Target: minimum direct gap of 1.0 eV, tolerance 0.1 eV, among 12 crystals that contain tellurium. Minimum direct gap is computed per candidate, using vdW-DF-cx in VASP. These calculations start from structures relaxed with r2SCAN. The table lists the known mean atomic mass of each candidate.

```json
[
  {"candidate": "Zn2TeSe", "structure": "I-42d", "mean atomic mass (u)": 84.3},
  {"candidate": "Cd2TeSe", "structure": "I-42d", "mean atomic mass (u)": 107.8},
  {"candidate": "Mg4HgTe5", "structure": "I-4", "mean atomic mass (u)": 93.6},
  {"candidate": "Ca2AlAgTe4", "structure": "I-42m", "mean atomic mass (u)": 90.7},
  {"candidate": "MgSnPb2Te4", "structure": "P2/m", "mean atomic mass (u)": 133.5},
  {"candidate": "Cd4HgTe5", "structure": "I-4", "mean atomic mass (u)": 128.8},
  {"candidate": "Be4HgTe5", "structure": "I-4", "mean atomic mass (u)": 87.5},
  {"candidate": "Cd4TeSe3", "structure": "Cm", "mean atomic mass (u)": 101.8},
  {"candidate": "Zn4HgTe5", "structure": "I-4", "mean atomic mass (u)": 110.0},
  {"candidate": "Cd6TeS5", "structure": "C2", "mean atomic mass (u)": 80.2},
  {"candidate": "Mg2TeSe", "structure": "I-42d", "mean atomic mass (u)": 63.8},
  {"candidate": "In4TeSe2S", "structure": "Cm", "mean atomic mass (u)": 97.1}
]
```

Guide for the selection: in earlier results for crystals that contain tellurium, mean atomic masses and minimum direct gaps mostly move in opposite directions.

1. Starting with In4TeSe2S, the minimum direct gap comes out as 0.5 eV.
2. Result too low. Next candidate Zn2TeSe, mean atomic mass 84.3 u, lower than before. Result 1.1 eV.

The result is close enough to 1.0 eV, so this crystal is the one. Search finished.